**Screening crystals that contain lithium by band gap**

The task is to pick from 13 crystals that contain lithium the one whose band gap is 2.49 eV, to within 0.20 eV. Each candidate in turn is calculated with PBEsol, using ABINIT.

Earlier calculations give the formation energy of each candidate:

\begin{tabular}{lrr}
\hline
candidate & structure & formation energy (eV/atom) \\
\hline
LiYO2 & P6\_3/mmc & -2.892 \\
RbLiO & Pnma & -1.419 \\
Li2CuP & P6\_3/mmc & -0.579 \\
Li2CrO4 & Cmcm & -2.059 \\
BaLi2Ta2O7 & I4/mmm & -2.865 \\
Li2TiGeO5 & P4/nmm & -2.395 \\
LiH2ClO & Cmcm & -1.440 \\
Cs2K3LiTeO2 & P-4m2 & -1.135 \\
Li4SnO4 & Cmcm & -1.890 \\
LiF & rock salt & -2.955 \\
LiNbO3 & R-3 & -2.611 \\
LiAgSe & half-Heusler & -0.560 \\
LiI & rock salt & -1.392 \\
\hline
\end{tabular}

For crystals that contain lithium, earlier results show that a higher formation energy mostly goes with a smaller band gap. This guides the choice. The first calculation, for LiNbO3, gives a band gap of 3.96 eV. That is too high. So we take a crystal with a higher formation energy: Li4SnO4, at −1.890 eV/atom. It gives 2.74 eV. The value is too high. Next comes LiH2ClO, whose formation energy is higher, at −1.440 eV/atom. It gives 5.51 eV. The rule of thumb failed for LiH2ClO. Its result is further from the target, so formation energy is not the whole story. The search continues. Since the value is too high, the next candidate has a higher formation energy. That is LiAgSe, with −0.560 eV/atom. Its result is 0.00 eV. A straight line through the last two results puts the target at a formation energy of about −0.958 eV/atom. The closest remaining candidate is Cs2K3LiTeO2, at −1.135 eV/atom. It gives 0.66 eV. The result falls short of the target, so a lower formation energy is needed. RbLiO has −1.419 eV/atom and gives 2.46 eV. So this crystal is the one. The search took six runs.